Si4SnC5 (Imm2): band gap against biaxial strain in the (001) plane

Question: at which biaxial strain in the (001) plane does the band gap of Si4SnC5 (Imm2) reach 0.873 eV, within 0.010 eV? We answer this with PBEsol calculations in ABINIT. Runs are only possible at -1, -0.5, 0, +0.5 and +1 %.

We start at +1 %. The result is 0.911 eV. The opening run used one end of the settings. Its value is above what we want. Only the settings on one side can help now. With 0 %, the result is 0.806 eV. From a linear estimate, the target lies at about +0.64 %. We pick +0.5 %, the nearest available setting, and get 0.873 eV. This value is close enough to the target of 0.873 eV. The search took three runs.